Which of 10 crystals that contain yttrium has an effective electron mass of 0.62 mₑ, give or take 0.03 mₑ? To answer this, we calculate the effective electron mass of one candidate after another, using AM05 in VASP. The crystal structures used here had been relaxed beforehand with PBEsol. From earlier calculations we know the minimum direct gap of each candidate, and these values are collected in the table that follows.

| candidate | structure | minimum direct gap (eV) |
|---|---|---|
| YAlGa2P4 | Pm | 1.14 |
| YInO3 | R32 | 2.87 |
| YAlO3 | cubic perovskite | 3.42 |
| Y3Ga2InN6 | P3m1 | 1.03 |
| LaYAl2O6 | R32 | 4.62 |
| YSc2InN4 | P2/m | 0.69 |
| YTlO3 | R32 | 1.41 |
| YAlO3 | R-3c | 5.11 |
| LaYAl2O6 | I-42m | 3.64 |
| YGaO3 | R32 | 3.43 |

Among crystals that contain yttrium, earlier results show that the effective electron mass is mostly larger when the minimum direct gap is larger, which gives us a sensible order in which to test the candidates.

We begin the search with LaYAl2O6 (R32), obtaining an effective electron mass of 1.30 mₑ. The result lies above the target. Following the rule of thumb, we pick a crystal whose minimum direct gap is smaller, namely YTlO3 (1.41 eV), and obtain 0.27 mₑ. A straight line through the last two results puts the target at a minimum direct gap of about 2.50 eV. Of the candidates left, YInO3 is closest, at 2.87 eV. It gives 0.33 mₑ. The result lies below the target. Following the rule of thumb, we pick a crystal whose minimum direct gap is larger, namely LaYAl2O6 (I-42m) (3.64 eV), and obtain 0.64 mₑ. So LaYAl2O6 (I-42m) is the crystal we were looking for, with a value of 0.64 mₑ, found after four runs.